We want to find the biaxial strain in the (0001) plane at which the in-plane stress of La2MgIn9 (P-3m1) reaches -1.8 GPa, within 0.3 GPa. We answer this with calculations using PBE in the unnamed code. Only the following settings are possible for the runs: -3, -1.5, +1.5 and +3 %.

We start at -3 %. The result is -3.8 GPa. The result was too low, so the setting had to change. From physics, more stretching needs more tensile stress. This points to -1.5 %, which gave -1.7 GPa. This is within the tolerance, and the search is finished.